# A survey of crystals of space group P-43m for a chosen minimum optical phonon frequency

We search among 10 crystals of space group P-43m for one whose minimum optical phonon frequency equals 243.6 cm⁻¹ to within 7.0 cm⁻¹. Each candidate is calculated in turn, using LDA in VASP 6.6.1. The volume per atom of every candidate is already known from earlier calculations, as the following table shows.

```
candidate  volume per atom (Å³)
Si3Ge5                   21.461
Zn4Te3Se                 25.688
ZnCd3Te4                 31.516
Na2Ca3Te4                38.703
AlB3P4                   13.479
Cd4Te3Se                 31.611
AlIn3P4                  23.507
Ge5C3                    14.260
Si4GeC3                  12.470
GaAl3N4                  10.489
```

Among crystals of space group P-43m, a larger volume per atom has mostly gone together with a lower minimum optical phonon frequency in earlier results, and the search uses this to decide which candidate to try.

1. The first candidate is Cd4Te3Se, and its minimum optical phonon frequency comes out as 35.0 cm⁻¹.
2. Because the last value is too low, the next candidate should have a smaller volume per atom. GaAl3N4, at 10.489 Å³, is chosen and yields 248.2 cm⁻¹.

This is within the tolerance around the target of 243.6 cm⁻¹, so the crystal sought has been found.